In this part I wanted to find out at which biaxial strain in the (001) plane the volume per atom of ZnAl2O4 (spinel) reaches 9.25 Å³, within 0.02 Å³. To answer this I ran calculations with rigid-ion Morse in LAMMPS. Runs were possible only at -2.4, -1.2, 0, +1.2 and +2.4 %, so I had to choose from these values.

For a starting point I chose 0 %. This gave 9.32 Å³.

The value so far was too high. Since stretching a crystal usually gives it more volume, I moved to −1.2 %, which gave 9.24 Å³.

The result is within the tolerance, which ended the search after two runs.

If I interpolate between the runs, exactly 9.25 Å³ would be reached at about −1.05 %.